We look for the biaxial strain in the (11-20) plane that brings the volume per atom of Si3Ge3N8 (P-6) to 11.840 Å³ within 0.020 Å³, using PBE in VASP 6.6.1. Runs are possible at 0, +0.8, +1.6 and +2.4 %, and at no other setting.

We start at 0 % and obtain 11.598 Å³. The current result is too low. We use the fact that stretching a crystal usually gives it more volume and choose +0.8 % as the next setting. This run gives 11.714 Å³.

A straight line through the last two runs reaches the target at about +1.67 %. The nearest available setting, +1.6 %, gives 11.830 Å³. That is close enough to the target 11.840 Å³, and the search ends. It takes three runs in total.